# Setting the volume per atom of MgS (rock salt) through the biaxial strain in the (111) plane

I looked for the biaxial strain in the (111) plane at which the volume per atom of MgS (rock salt) reaches 17.343 Å³, within 0.030 Å³, by calculating it with PBEsol in VASP. Only 0, +0.75, +1.5 and +2.25 % can be used as settings.

At +2.25 %, the first calculation yields 17.919 Å³. At this point the result was too high. It is known that stretching a crystal usually gives it more volume, so the next run used +0.75 % and gave 17.545 Å³.

Drawing a straight line through the two most recent results puts the target at roughly −0.06 %. The nearest setting I can use is 0 %. It gives 17.358 Å³. This falls within the tolerance, which ends the search after three runs.